This section looks for a mean nearest-neighbour distance of 2.5557 Å among 8 crystals of space group I4/mcm that contain hydrogen, with a tolerance of 0.0500 Å. Calculations use PET-OMAD-S in UPET and are done one by one.

Known values of the mean atomic mass for all candidates:

```
candidate,mean atomic mass (u)
CsHF2,43.0
Ba5Ge3H,100.6
LiHF2,11.5
NaHF2,15.5
Sr5Ge3H,73.0
KHF2,19.5
Mg5Ge3H,37.8
Ca5Ge3H,46.6
```

For crystals of space group I4/mcm that contain hydrogen, a higher mean atomic mass mostly goes with a larger mean nearest-neighbour distance. The choice of candidate follows this. First candidate: KHF2. Result: 1.5456 Å. The value is below the target, so we pick a higher mean atomic mass. Sr5Ge3H has 73.0 u and gives 2.6820 Å. To bring the value down, a crystal with a lower mean atomic mass is chosen. This is Ca5Ge3H (46.6 u), which gives 2.5410 Å. This is the crystal sought. The search ends after three runs.